Finding the number of layers at which AuBr (P4_2/ncm) attains a chosen electron affinity

This section concerns the number of layers needed for the electron affinity of AuBr (P4_2/ncm) to reach 3.69 eV, within a tolerance of 0.01 eV. I ran PBE+D3(BJ) calculations in VASP 6.6.1 at successive settings. Calculations can be carried out only at the following settings: 1, 2, 3 and 4 layers.

The first run, at 2 layers, gave 3.62 eV. The result is too low, but one point cannot show the direction of change, so I added a run at 4 layers. This gave 3.72 eV.

The target lies between the results at 2 layers and 4 layers, so I next ran at 3 layers, between the two, and obtained 3.69 eV. This is close enough to 3.69 eV to fall within the tolerance, so no further runs were needed.